For Sr2H2BrCl (P4mm), the pressure giving a density of 4.94 g/cm³ within 0.05 g/cm³ is located by calculations with PBEsol in Quantum ESPRESSO 7.5. Calculations are available only at the following settings: 0, 4, 8, 12 and 16 GPa.

At 16 GPa, the first run yields 5.18 g/cm³. It is known that pressure raises the density. As the value was too high, the search moved to 12 GPa, and the result was 4.96 g/cm³. This is within the tolerance, and the search was stopped after two runs.